**Screening point defects in crystals that contain zinc for a given substitution energy**

Here is how I searched 14 point defects in crystals that contain zinc for a substitution energy of 2.648 eV, to within 0.200 eV. Each candidate was calculated separately with PBEsol in VASP 6.6.1.

Here is the distance to the site's neighbours for each candidate, taken from earlier calculations:

| candidate | crystal structure | defect | mean distance to neighbours (Å) |
|---|---|---|---|
| ZnCdO2 | P3m1 | N-doped, cell of 32 atoms | 1.97 |
| RbZn4As3 | P4/mmm | Cs-doped, cell of 32 atoms | 3.92 |
| Mg3ZnS4 | P-6m2 | In-doped, cell of 32 atoms | 2.66 |
| Zn3Al2S6 | R3 | N-doped, cell of 33 atoms | 1.91 |
| HfZn2 | cubic Laves | Sc-doped, cell of 24 atoms | 3.04 |
| ZnCdSiO4 | I2_12_12_1 | In-doped, cell of 28 atoms | 2.05 |
| Cu2ZnSnS4 | I-42m | Y-doped, cell of 32 atoms | 2.57 |
| ZnCd3Te4 | P-43m | Ga-doped, cell of 32 atoms | 2.76 |
| ZnCu | CsCl type | Nb-doped, cell of 32 atoms | 2.60 |
| MgZn4BeSe6 | P3m1 | In-doped, cell of 36 atoms | 2.71 |
| ZnSiAsP | Cc | Al-doped, cell of 32 atoms | 2.39 |
| Zn3Cd2S5 | R3m | Cu-doped, cell of 30 atoms | 2.29 |
| Zn4SeS3 | P-43m | Ga-doped, cell of 32 atoms | 2.47 |
| Zn3BeS4 | P3m1 | P-doped, cell of 32 atoms | 2.23 |

For point defects in crystals that contain zinc, previous results suggest that a larger distance to the site's neighbours tends to mean a lower substitution energy, and I picked candidates accordingly.

I started with In-doped ZnCdSiO4, whose substitution energy came out at 6.861 eV.

Too high. Next I took Sc-doped HfZn2, whose distance to the site's neighbours is larger (3.04 Å), and got −0.238 eV.

A linear estimate from the two latest results gives a distance to the site's neighbours near 2.64 Å. I picked In-doped Mg3ZnS4, whose distance to the site's neighbours of 2.66 Å is closest, and found 0.892 eV.

Too low. Next I took Cu-doped Zn3Cd2S5, whose distance to the site's neighbours is smaller (2.29 Å), and got 1.711 eV.

That was too low. I tried P-doped Zn3BeS4 next, with a distance to the site's neighbours of 2.23 Å, which is smaller, and found 2.706 eV.

That makes this the crystal I was after, matching 2.648 eV closely enough.